For NaBiS2 (R-3m), the minimum direct gap depends on thickness of a film with (11-20) faces. Which value gives 2.4 eV, within 0.1 eV? r2SCAN calculations in the unnamed plane-wave code decide. The choice of settings is fixed. Calculations can be done at 4.1, 8.1, 12.2 and 16.3 Å, and at no other values.

First try: 12.2 Å. This gives 2.1 eV. Too low, then. With one run, the direction is not yet clear. We try 4.1 Å next and get 2.9 eV.

Between 4.1 Å and 12.2 Å the target is crossed. So the next run is at 8.1 Å. It gives 2.4 eV. This is within the tolerance. The search ends.